Pressure and the mean nearest-neighbour distance of Al2SbP (P-4m2)

Calculations with PBE in GPAW 26.7.0 are used to locate the pressure at which the mean nearest-neighbour distance of Al2SbP (P-4m2) equals 2.480 Å to within 0.002 Å. Runs are available only at 0, 1, 2 and 4 GPa.

The first run, at 4 GPa, gives 2.446 Å. Because pressure usually brings the atoms closer together, a value that is too low calls for a move toward 1 GPa. That run gives 2.481 Å. The value falls inside the tolerance, and the search ends here.